# A target Fermi velocity among crystals of the CdI2 type that contain tungsten

Calculations with r2SCAN in the unnamed plane-wave code are made one candidate at a time, to find which of 8 crystals of the CdI2 type that contain tungsten has a Fermi velocity of 4.85 ×10⁵ m/s, within 0.20 ×10⁵ m/s. For every candidate, the mean atomic mass is known in advance, as follows.

```
candidate  mean atomic mass (u)
WMo2                     125.25
W2C                      126.56
TiW2                     138.52
NbW2                     153.53
TaW2                     182.88
Co2W                     100.57
W2Mo                     154.54
Nb2W                     123.22
```

A useful pattern holds for crystals of the CdI2 type that contain tungsten in earlier results: a higher mean atomic mass mostly comes with a higher Fermi velocity.

The search starts with NbW2, which gives 8.18 ×10⁵ m/s. Since the value is above the target, Nb2W follows, its mean atomic mass of 123.22 u being lower. It returns 4.86 ×10⁵ m/s. This is the crystal the search was looking for, found after two runs.